Searching crystals of space group C2 for a target band gap

Among 13 crystals of space group C2, we look for one whose band gap equals 0.94 eV to within 0.20 eV. The band gap is calculated with PBE in VASP, one candidate after another.

The mean atomic mass of each candidate is known beforehand and is listed below.

```
candidate    mean atomic mass (u)
Ga2AsP                      61.34
Zn2CdO3                     48.53
TiTaSi2Ge2                  71.71
V3Al3BiSb2                  76.25
Al3GaIn2Sb6                 92.57
Ta3Si5Ge                    83.99
ScGaSi2O7                   25.71
Ta3Nb3C5N                   74.64
Au9HgSn2                   184.23
Au4BrN3Cl2                  98.07
LaScNb2O8                   41.47
Zr2HfO6                     50.77
Li4VAsO6                    20.80
```

Since earlier results for crystals of space group C2 mostly pair a higher mean atomic mass with a smaller band gap, we can use the mean atomic mass to steer the search among these candidates.

Beginning with Ta3Si5Ge, we find a band gap of 0.00 eV.

Since the value is too low, the search turns to a lower mean atomic mass, choosing Zr2HfO6 (50.77 u). It gives 4.59 eV.

By a linear estimate from the last two results, the target should lie at a mean atomic mass of about 77.19 u. The candidate left that comes nearest is V3Al3BiSb2, with 76.25 u, and its result is 0.00 eV.

A linear estimate from the last two results places the target near a mean atomic mass of 71.03 u. Among those left, TiTaSi2Ge2 comes closest with 71.71 u, and the calculation gives 0.00 eV.

As the last result is too low, we pick Ga2AsP, whose mean atomic mass of 61.34 u is lower, and find 0.82 eV.

This crystal thus meets the target of 0.94 eV within the tolerance, and the search is complete after five runs.